To find the biaxial strain in the (001) plane at which Th2BrN2Cl (P2_1/m) has a density of 8.36 g/cm³, within 0.03 g/cm³, a series of r2SCAN calculations was run in the unnamed plane-wave code. Runs can be performed at -3, -1.5, 0, +1.5 and +3 %, and at no settings in between.

We start at +1.5 %, where the calculation yields 8.00 g/cm³.

At this point the result is too low. It is known that stretching a crystal usually lowers its density. This points the search toward -1.5 %, where the value is 8.34 g/cm³.

The value is close enough to the target, and the search ends after two runs.